# Picking from films that contain indium a crystal with the right surface energy

Here is the search for a surface energy of 2.433 J/m², within 0.030 J/m², among 12 films that contain indium. The surface energy was calculated for one candidate at a time, with PET-OMAD-S in UPET 0.3.1. The table below gives the mean nearest-neighbour distance for each candidate, taken from earlier calculations.

```
candidate	crystal structure	film	mean nearest-neighbour distance (Å)
Sc3InN4(110)	P4/mmm	6.8 Å	2.198
InAu3(100)	I4/mmm	8.3 Å	2.862
GaIn2P3(100)	Imm2	6.0 Å	2.409
AlIn2Sb2As(11-20)	P3m1	8.9 Å	2.647
In3P2N(11-20)	P3m1	3.9 Å	2.277
Ga3InAs2P2(010)	Cm	10.0 Å	2.387
AlIn2SbAs2(11-20)	P3m1	8.6 Å	2.582
NaIn(001)	Fd-3m	5.6 Å	3.189
Ga2InSbAs2(11-20)	P3m1	6.3 Å	2.511
LiInCuAu(110)	F-43m	6.6 Å	2.628
Sc2AlInN4(010)	C2/m	4.8 Å	2.033
YSc2InN4(100)	I-4m2	11.6 Å	2.218
```

Earlier results for films that contain indium show that those with a larger mean nearest-neighbour distance mostly have a lower surface energy, and I used that to guide the choice.

I started with AlIn2SbAs2(11-20), which came out at 0.457 J/m². Too low, so I moved to a crystal with a smaller mean nearest-neighbour distance, namely Sc2AlInN4(010) (2.033 Å), which gave 2.428 J/m². So this is the crystal in question, and the search ended after two runs.